### Setting the biaxial strain in the (001) plane to reach a target density in GaInAs2 (P-4m2)

Using r2SCAN in VASP, we searched for the biaxial strain in the (001) plane at which GaInAs2 (P-4m2) has a density of 5.356 g/cm³, within 0.009 g/cm³. Only -1.5, -0.75, 0, +0.75 and +1.5 % are available as settings for the runs.

The first run, at 0 %, gives 5.435 g/cm³. The current result is too high. Because stretching a crystal usually lowers its density, the search moved to +1.5 %, which gave 5.352 g/cm³. The result is close enough to 5.356 g/cm³, so no further runs were needed. The exact value of 5.356 g/cm³ corresponds to about +1.428 %, interpolated between the runs.